The aim is to set the shear strain between [010] and [001] so that Ga2TeSeS (Cc) reaches a band gap of 2.223 eV, to within 0.004 eV. Calculations with r2SCAN in VASP are used for this. Bear in mind that the runs are limited to 0, +1.5, +3 and +4.5 %.

The first run is at +3 %. It gives 2.189 eV.

This falls short of the target. One result alone does not show the direction, so the next run is at +1.5 %. It returns 2.220 eV. The target is met, so the search finishes.